Goal: find the thickness of a film with (10-10) faces at which the electron affinity of GaAs (wurtzite) reaches 3.91 eV, within 0.01 eV. Calculations with rSCAN in GPAW 26.7.0. Structures were relaxed beforehand with PBEsol. Only 3.5, 6.9, 10.4 and 13.8 Å are open for calculation.

At 13.8 Å the result is 3.97 eV.

Starting at an end of the range gave a value that was too high. That leaves settings on one side only. The next run uses 10.4 Å and gives 3.91 eV. The target is met within tolerance after two runs. No further runs.